# Biaxial strain in the (001) plane as a control of the in-plane stress in Al2CuPt (P2/m)

We determine the biaxial strain in the (001) plane at which the in-plane stress of Al2CuPt (P2/m) reaches 3.811 GPa, within 0.900 GPa, using LDA calculations in SIESTA 5.4.2. Calculations are available only at -3, -1.5, +1.5 and +3 %.

At +3 %, the first calculation yields 7.932 GPa. The value so far is too high. Since more stretching needs more tensile stress, the next run used +1.5 %, which gave 4.268 GPa. The target of 3.811 GPa is thus met within the tolerance, and the search stops here.